## Finding the biaxial strain in the (001) plane that gives ZnIn2O4 (spinel) a target band gap

We look for the biaxial strain in the (001) plane at which ZnIn2O4 (spinel) has a band gap of 1.236 eV, within 0.003 eV, and run BLYP+D3 calculations in SIESTA to find it. The calculations start from structures already relaxed with PBE. The data set contains runs at -1, -0.5, 0, +0.5 and +1 % only.

At 0 %, the first calculation yields 1.214 eV. The value lies below the target. A single run cannot tell the direction, so we try +1 % next and obtain 1.159 eV.

From a linear estimate through the last two points, the target lies near −0.40 %. We take −0.5 %, the nearest setting, and get 1.228 eV. The direction is right but the step is too small. A run further on, at −1 %, gives 1.242 eV. The search ends without a match. The target of 1.236 eV lies between the results for the neighbouring settings −1 % and −0.5 %, yet both miss the tolerance. Of the two, −1 % comes closest with 1.242 eV. Linear interpolation puts the target at roughly −0.79 %.